Using PBE in GPAW, we go through 12 films that contain antimony one at a time, looking for a surface energy of 1.21 J/m² within 0.02 J/m². We start from known values. Earlier calculations give the following mean nearest-neighbour distances:

| candidate | crystal structure | film | mean nearest-neighbour distance (Å) |
|---|---|---|---|
| AlGa2SbAs2(100) | I-4m2 | 8.4 Å | 2.5116 |
| AuGe2SbTe5(11-20) | P3m1 | 8.5 Å | 2.7574 |
| BaPtSb(11-20) | P-6m2 | 11.5 Å | 2.8982 |
| In2SbAs(100) | Pmn2_1 | 9.1 Å | 2.7095 |
| GaInSbAs(100) | Pmm2 | 19.7 Å | 2.6341 |
| BSb(110) | zinc blende | 7.5 Å | 2.2351 |
| Ga5Sb2As3(100) | C2 | 4.7 Å | 2.5915 |
| Ga2SbAs(11-20) | R3m | 6.4 Å | 2.5395 |
| NaZnSb(100) | P4/nmm | 11.2 Å | 2.8627 |
| AlSb(100) | I-4m2 | 10.9 Å | 2.8782 |
| AlGa3SbAs3(11-20) | P3m1 | 6.2 Å | 2.4983 |
| AlGa2Sb3(100) | I-4m2 | 4.4 Å | 2.6387 |

The choice is guided by earlier results for films that contain antimony, in which those with a larger mean nearest-neighbour distance mostly have a lower surface energy.

The first candidate is Ga2SbAs(11-20), and its surface energy comes out as 0.49 J/m². Below the target, so we choose BSb(110), whose mean nearest-neighbour distance of 2.2351 Å is smaller, and obtain 1.20 J/m². That does it: BSb(110) gives 1.20 J/m², within tolerance, after two runs.